Calculations with PBEsol, performed in GPAW 26.7.0, are used to locate the biaxial strain in the (11-20) plane at which SiGe (wurtzite) has a strain normal to the plane of -1.0 %, within 0.1 %. Within this study, a crystal can be computed at -2.4, -1.2, +1.2 and +2.4 % only.

Starting at +1.2 % gives a value of -0.5 %. It is well established that a crystal that is stretched in a plane usually gets thinner across it. As the current result was too high, the setting +2.4 % was the sensible next choice, and it returned -1.0 %. With this result inside the tolerance, the search is complete after two runs.